Here we search 17 crystals of four elements for a minimum direct gap of 2.19 eV, allowing 0.10 eV. The calculations use r2SCAN in the unnamed plane-wave code and treat one candidate at a time. For reference, we list the mean nearest-neighbour distance of each candidate. These values come from earlier calculations.

```
candidate,structure,mean nearest-neighbour distance (Å)
Na2Ta2S3O3,R3,2.181
Sr2ZrGeO6,Fm-3m,2.093
RbCa2AsSe,I-4m2,2.920
CsNbWO6,Imma,2.063
Ba4Ti2PtO10,Cmce,2.118
ZnCu2SiS4,I-4,2.209
Y2ScAlO6,P-6m2,2.011
TiZnCu2S4,I-4,2.298
Ga2Ag2TeSe3,Fmm2,2.515
Mg2Cd2Te3Se,C2,2.691
Al2In2As3P,Pm,2.473
Ga2InBN4,P3m1,1.822
AlGa2SbAs2,Pm,2.485
ZnAu2SiSe4,I-4,2.401
KAg2AsO4,I-42m,2.008
Li2CdSiSe4,I-4,2.400
CaPCN,R3m,1.663
```

In earlier results for crystals of four elements, crystals whose mean nearest-neighbour distance is larger mostly have a minimum direct gap that is smaller. This gives us a reasonable order in which to try the candidates. The first candidate is KAg2AsO4, and its minimum direct gap comes out as 1.54 eV. The result is below the target. We therefore choose a candidate with a smaller mean nearest-neighbour distance, namely Ga2InBN4 at 1.822 Å, and obtain 1.26 eV. The result for Ga2InBN4 moved away from the target, against the rule of thumb, so the mean nearest-neighbour distance is not all that counts. We continue the search. We are below the target, and a crystal with a smaller mean nearest-neighbour distance comes next: CaPCN, at 1.663 Å. Its result is 2.16 eV. This is close enough to the target, so we have found the crystal in question.